The question here concerns BaS (rock salt): for what pressure is its density equal to 4.7 g/cm³, within 0.1 g/cm³? I address it with revTPSS, as implemented in VASP. Calculations are available only at the following settings: 0, 1.5, 3 and 6 GPa.

At 0 GPa, the starting point, the result is 4.3 g/cm³. The search has so far produced a value that is too low. As pressure raises the density, the setting to try next is 1.5 GPa. Its result is 4.4 g/cm³.

From the last two runs, a linear estimate puts the target at roughly 6.0 GPa. At 6 GPa, the nearest available setting, the result is 4.8 g/cm³. This lies within the tolerance of the target, so I end the search here, after three runs.